Screening crystals of space group C2/m for a target minimum direct gap

Calculations with HSE06 in the unnamed plane-wave code are run on 16 crystals of space group C2/m in turn. The aim is a minimum direct gap of 1.403 eV. The tolerance is 0.200 eV. Earlier calculations provide the starting data. The table lists the volume per atom for each candidate.

\begin{tabular}{lr}
\hline
candidate & volume per atom (Å³) \\
\hline
Ba2LaTaO6 & 16.09 \\
SnPb3S4 & 26.08 \\
Ba2Na4SrCaBi4 & 34.05 \\
In2S3 & 23.86 \\
Ca2Ge3O8 & 11.62 \\
Sn5PbTe6 & 32.54 \\
Ba2Sn3O8 & 16.12 \\
MgSb2O6 & 12.33 \\
Mg5SeS4 & 18.09 \\
CdSn5S6 & 24.27 \\
MgV2O6 & 13.23 \\
MgP2O6 & 11.41 \\
Ba2LaNbO6 & 16.04 \\
MgC2 & 12.10 \\
AlWO4 & 9.84 \\
Ba2TaBiO6 & 15.68 \\
\hline
\end{tabular}

Among crystals of space group C2/m, a larger volume per atom mostly goes with a smaller minimum direct gap. The search uses this to choose the next candidate. The first calculation is for SnPb3S4. The minimum direct gap is 0.519 eV. Since the value is too low, the next crystal needs a smaller volume per atom. In2S3 has a volume per atom of 23.86 Å³. Its calculated value is 1.466 eV. Its result matches the target of 1.403 eV within the tolerance. This crystal is the one sought.